Which biaxial strain in the (100) plane brings the mean nearest-neighbour distance of MgZn2O3 (I-4m2) to 1.9735 Å, within 0.0006 Å? PET-MAD-S 1.6 calculations in UPET 0.3.1 give the answer. The only available settings are -0.5, 0, +0.5 and +1 %.

At 0 %, the first run gives 1.9699 Å. Stretching a crystal usually moves its atoms apart. With the current value too low, the next setting is +0.5 %, which yields 1.9733 Å. This meets the target of 1.9735 Å within tolerance, and no further runs are needed.